## Screening of crystals that contain titanium for a target density of states near the Fermi level

Among 9 crystals that contain titanium, a crystal with a density of states near the Fermi level of 1.041 states/eV per atom (tolerance 0.020 states/eV per atom) was sought. Each candidate was calculated in turn with rSCAN in Quantum ESPRESSO 7.5. The structures were not relaxed in these runs. They had been relaxed earlier with PBE.

The table below gives the known mean atomic mass for every candidate.

```
candidate   structure  mean atomic mass (u)
TiRh3      Cu3Au type                  89.1
TiAgRu2       Heusler                  89.5
TiC         rock salt                  29.9
TiSi             Cmmm                  38.0
TiZn3      Cu3Au type                  61.0
TiCo        CsCl type                  53.4
TiTa             Cmmm                 114.4
TiNi3Ru3W        Pmm2                  88.9
Ti2NbVSi4        Pmmm                  44.0
```

The choice was guided by earlier results for crystals that contain titanium, among which a higher mean atomic mass mostly went with a higher density of states near the Fermi level.

The initial candidate, TiRh3, yielded a density of states near the Fermi level of 0.860 states/eV per atom.

The value was below the target. TiAgRu2 followed, with a higher mean atomic mass of 89.5 u, and yielded 1.030 states/eV per atom.

The result met the target of 1.041 states/eV per atom within the tolerance, so this was the crystal being sought.